# How the pressure controls the volume per atom of ZrHfSnO6 (P3m1)

Using VASP and PBE, we look for the pressure at which the calculated volume per atom of ZrHfSnO6 (P3m1) equals 10.820 Å³, allowing a deviation of 0.020 Å³. You are limited to the settings 0, 2.5, 5 and 7.5 GPa, and no runs can be made at values in between.

At 0 GPa, where we start, the calculation gives 11.158 Å³. Since the value is too high and pressure lowers the volume per atom, there is no need to test settings on the other side. The next run, at 5 GPa, produces 10.918 Å³.

Fitting a straight line through the last two runs, we expect the target at about 7.0 GPa, so the next run is at 7.5 GPa, the nearest possible setting. It gives 10.808 Å³. Since the value now falls within the tolerance, no further runs are needed, and the search finishes after three runs.